# Search among crystals of space group P6/mmm for a set maximum zone-centre phonon frequency without LO shift

We search 11 crystals of space group P6/mmm for a maximum zone-centre phonon frequency without LO shift of 969.3 cm⁻¹, allowing 50.0 cm⁻¹. The maximum zone-centre phonon frequency without LO shift of each candidate is computed separately with PBE in the unnamed code. The mean atomic masses of the candidates, known in advance, are:

\begin{tabular}{lr}
\hline
candidate & mean atomic mass (u) \\
\hline
WO3 & 58.0 \\
LiHgSi12 & 38.9 \\
WSe3 & 105.2 \\
MnB2 & 25.5 \\
HfB2 & 66.7 \\
Zr & 91.2 \\
LiCdC12 & 18.8 \\
LiAgC12 & 18.5 \\
LaHg2 & 180.0 \\
LiZnC12 & 15.5 \\
LiHgC12 & 25.1 \\
\hline
\end{tabular}

Candidates are chosen using a trend seen in earlier results for crystals of space group P6/mmm. Those with a higher mean atomic mass mostly show a lower maximum zone-centre phonon frequency without LO shift.

The first result, for LiHgC12, is 1386.5 cm⁻¹. This is too high, so the next candidate has a higher mean atomic mass: HfB2, with 66.7 u. It gives 799.8 cm⁻¹. From the last two results, a linear estimate points to a mean atomic mass of roughly 54.7 u. Among those left, WO3 is closest with 58.0 u. It returns 944.4 cm⁻¹. With this, the crystal that was looked for is found.